The target is a work function of 3.65 eV within 0.06 eV. Candidates are 9 films that contain silicon, calculated successively with PBE in GPAW.

Each candidate's mean nearest-neighbour distance, taken from earlier calculations, is listed in the table.

```
candidate,crystal structure,film,mean nearest-neighbour distance (Å)
WMoSi3Ge(010),Amm2,4.6 Å,2.55
Si5C(11-20),P3m1,7.2 Å,2.11
HfCo2Si2(100),I4/mmm,7.5 Å,2.34
MoSiC2(11-20),P6_3mc,4.7 Å,1.88
NbWSi4(100),C2/m,12.1 Å,2.59
PdPtSi2(010),Pmc2_1,6.1 Å,2.40
Ba2Sc2AlSi2Ge(010),–,"8 Å, Al at the surface",2.77
TiSi2(110),Cmcm,10.3 Å,2.48
ZrHfTi2Si4(010),–,"10 Å, Zr at the surface",2.52
```

Earlier results for films that contain silicon show that a larger mean nearest-neighbour distance mostly goes with a smaller work function, which guides the choice.

We start with Si5C(11-20), whose work function comes out as 4.87 eV.

The value is too high. NbWSi4(100), with a larger mean nearest-neighbour distance (2.59 Å), gives 4.26 eV.

The result exceeds the target. Next is Ba2Sc2AlSi2Ge(010), with a larger mean nearest-neighbour distance of 2.77 Å, which yields 3.31 eV.

The search ends without a match. The results so far and the guiding rule place the wanted mean nearest-neighbour distance between 2.59 Å and 2.77 Å, but no untried candidate falls in this interval. The closest result is that of Ba2Sc2AlSi2Ge(010), at 3.31 eV.